We ask at which biaxial strain in the (10-10) plane the density of Al7InN8 (P3m1) reaches 3.97 g/cm³, within 0.01 g/cm³, and answer this with MACE-MPA-0+D3(BJ) calculations in MACE 0.3.16. Calculations are available only at the following settings: -2, -1, 0, +1 and +2 %.

A first calculation at 0 % gives a value of 3.92 g/cm³. The current value is too low, and the physics offers a clear guide here: stretching a crystal usually lowers its density. Following this, the search turns to -1 %, where the value is 3.98 g/cm³. With the result now inside the tolerance, the search ends. It required two runs in all. Interpolated between the runs, the setting for exactly 3.97 g/cm³ is about -0.83 %.